### Search among crystals that contain indium for a given volume per atom

This entry seeks a crystal with a volume per atom of 14.476 Å³, within 0.500 Å³, among 13 crystals that contain indium. Each candidate is calculated in turn with PET-OMat-S, using UPET.

For all candidates the mean atomic mass is available in advance:

```
candidate       structure  mean atomic mass (u)
YGaIn2N4               Cm                 55.54
Y2Ga3InN6            P31m                 48.82
Sc3AlInN5            Imm2                 34.67
In3BN4                 Pm                 51.41
InAgSO               P3m1                 67.69
InPd              WC type                110.62
Al3Ga4InSb6As2         Pm                 84.69
In2NiAg              C2/m                 99.05
Sc3InN4            P2_1/m                 38.21
DyIn5Rh            P4/mmm                119.93
Sc2Al2GaInN6         P4mm                 34.37
In2Ni2Ag             P3m1                 90.98
MnAlInNi             P4mm                 63.86
```

Within crystals that contain indium, earlier work shows that a larger volume per atom is mostly found together with a higher mean atomic mass, and candidates are chosen accordingly.

Starting with InAgSO, one obtains 20.220 Å³.

The result exceeds the target. The next candidate is therefore Sc2Al2GaInN6, whose mean atomic mass is lower at 34.37 u, and it yields 10.639 Å³.

A linear estimate from the last two results places the target near a mean atomic mass of 47.71 u. The closest remaining candidate is Y2Ga3InN6, at 48.82 u, which yields 14.705 Å³.

This crystal meets the target within the tolerance and is the one sought, found after three runs.